Screening crystals that contain mercury by bulk modulus

Search among 16 crystals that contain mercury for a bulk modulus of 77 GPa within 2 GPa, calculating one candidate at a time with SevenNet-0 in SevenNet. Each candidate already has a calculated mean nearest-neighbour distance, listed below.

| candidate | structure | mean nearest-neighbour distance (Å) |
|---|---|---|
| Au2HgSiTe4 | I-42m | 2.677 |
| CuAgHgSnTe4 | I-4 | 2.686 |
| Rb2CdHgF6 | Fm-3m | 2.453 |
| Cd2HgTe3 | Imm2 | 2.872 |
| Ca2Hg3Si | R-3m | 3.058 |
| ZnHg2S3 | P3m1 | 2.473 |
| Mg7HgTe8 | Pm | 2.814 |
| MgHgO2 | R-3m | 2.046 |
| Ba2Ca2Zn3HgO8 | P4/mmm | 2.170 |
| La6InHgC2 | P4/mmm | 2.832 |
| Hg2SeS | P3m1 | 2.631 |
| Mg3HgSeS3 | P3m1 | 2.513 |
| Cd2HgS3 | Imm2 | 2.581 |
| Cd5HgSe2S4 | P3m1 | 2.595 |
| CuAgHgSnSe4 | Aem2 | 2.539 |
| Ag2HgSiTeSe2O | Cm | 2.232 |

In earlier results for crystals that contain mercury, the bulk modulus is mostly lower when the mean nearest-neighbour distance is larger. This is used to pick candidates.

1. The first candidate, Cd2HgTe3, gives 34 GPa.
2. That is too low, so the next candidate has a smaller mean nearest-neighbour distance: Ba2Ca2Zn3HgO8, with 2.170 Å. It gives 76 GPa.

It is within tolerance, so this is the crystal sought.